The task is to find, among 12 crystals that contain fluorine, a crystal with a density of 2.64 g/cm³, within 0.10 g/cm³. Candidates are calculated one at a time with PBE in Quantum ESPRESSO. The mean atomic mass of each candidate is already known and is listed below.

```
candidate  structure  mean atomic mass (u)
Cs2HF           R-3m                  71.5
KPbCO3F        P-6m2                  46.5
Cd3PbF8        Pm-3m                  58.0
K2NaScF6      P4/mmm                  26.0
LuVN2F2        P-4m2                  48.7
Ca2NF           R-3m                  28.3
TiTl2AgF6      Fm-3m                  67.8
CaClF       P6_3/mmc                  31.5
BaBrF         P4/nmm                  78.7
RbKMg2F6       Fm-3m                  28.7
Rb2BaZnF6     P4/mmm                  48.8
CaClF         P4/nmm                  31.5
```

Among crystals that contain fluorine, those with a higher mean atomic mass have mostly had a higher density in earlier results, and the search uses this as a guide. First, Rb2BaZnF6 is calculated. Its density is 3.79 g/cm³. This is above the target, so the next candidate has a lower mean atomic mass: CaClF (P6_3/mmc), with a mean atomic mass of 31.5 u. It gives 2.80 g/cm³. Linear estimation from the last two results places the target near a mean atomic mass of 28.7 u. The closest remaining candidate is RbKMg2F6, at 28.7 u, which gives 3.48 g/cm³. Contrary to expectation, RbKMg2F6 gave a result further from the target, so the mean atomic mass is not the sole determinant. The search proceeds. Since the value exceeds the target, a crystal with a lower mean atomic mass is chosen next. This is K2NaScF6, at 26.0 u, which gives 2.68 g/cm³. The result agrees with the target of 2.64 g/cm³ within the tolerance. The search ends with this crystal.